The goal is an elastic constant C44 of 27 GPa, within 1 GPa, and the candidates are 8 crystals of space group I4_1/amd. Calculations with r2SCAN in VASP 6.6.1 are done for one candidate at a time. Previous calculations provide the mean nearest-neighbour distance for all candidates, summarised here.

| candidate | mean nearest-neighbour distance (Å) |
|---|---|
| ZrSiS4 | 2.206 |
| ThGeO4 | 1.860 |
| ZrSiO4 | 1.710 |
| ZrSiSe4 | 2.353 |
| Sn | 3.042 |
| ThSiO4 | 1.761 |
| Si | 2.495 |
| TiO2 | 1.938 |

In earlier results for crystals of space group I4_1/amd, the mean nearest-neighbour distance and the elastic constant C44 mostly move in opposite directions, so that a larger mean nearest-neighbour distance tends to mean a lower elastic constant C44. The candidates are picked with this in mind.

1. First, TiO2 is calculated, giving 51 GPa.
2. Since the value is too high, the next choice is Si, with a larger mean nearest-neighbour distance of 2.495 Å. The result is 67 GPa.
3. For Si, the value moved away from the target rather than toward it. The mean nearest-neighbour distance is therefore not all that counts, and the search goes on. Since the value is too high, the next choice is Sn, with a larger mean nearest-neighbour distance of 3.042 Å. The result is 26 GPa.

This crystal meets the requirement, and the search ends here.